We search 13 films with (11-20) faces for one with a surface energy of 1.250 J/m², within 0.070 J/m². Each candidate is calculated separately with MACE-MPA-0 in MACE 0.3.16.

Earlier calculations give the mean nearest-neighbour distance of each candidate. They are listed below.

| candidate | crystal structure | film | mean nearest-neighbour distance (Å) |
|---|---|---|---|
| ZrVC2(11-20) | R-3m | 4.7 Å | 2.0882 |
| Al2NiAg(11-20) | R-3m | 8.4 Å | 2.5034 |
| CdSnTe2(11-20) | R-3m | 8.9 Å | 2.9008 |
| Hg2AsI(11-20) | R3m | 6.7 Å | 2.6282 |
| Sc3S2(11-20) | R-3m | 5.3 Å | 2.4875 |
| LiGaO2(11-20) | R-3m | 5.8 Å | 1.9359 |
| RbLuSe2(11-20) | R-3m | 6.2 Å | 2.9129 |
| NaYO2(11-20) | R-3m | 6.8 Å | 2.2047 |
| MgZn3Se2S2(11-20) | P3m1 | 9.8 Å | 2.3854 |
| ZnCuTeS(11-20) | R3m | 5.7 Å | 2.3455 |
| LiAlO2(11-20) | R-3m | 8.5 Å | 1.8931 |
| GaAs(11-20) | wurtzite | 6.0 Å | 2.4501 |
| FeTe(11-20) | NiAs type | 8.0 Å | 2.5569 |

We use a trend from earlier results for films with (11-20) faces: where the mean nearest-neighbour distance is larger, the surface energy is mostly lower.

We calculate MgZn3Se2S2(11-20) first and get 0.289 J/m². This is too low, so we pick a crystal with a smaller mean nearest-neighbour distance: LiGaO2(11-20), at 1.9359 Å. It gives 1.391 J/m². Fitting a straight line to the last two results points to about 1.9934 Å in mean nearest-neighbour distance. Among those left, ZrVC2(11-20) is nearest with 2.0882 Å. Its result is 2.707 J/m². Against the rule of thumb, ZrVC2(11-20) moves away from the target. The mean nearest-neighbour distance is not all that matters. Since the result is too high, the next candidate has a larger mean nearest-neighbour distance: ZnCuTeS(11-20), at 2.3455 Å, giving 0.345 J/m². From the last two results, a straight line gives about 2.2469 Å for the mean nearest-neighbour distance. We take NaYO2(11-20) (2.2047 Å) and get 1.299 J/m². That matches 1.250 J/m². The search ends after five runs.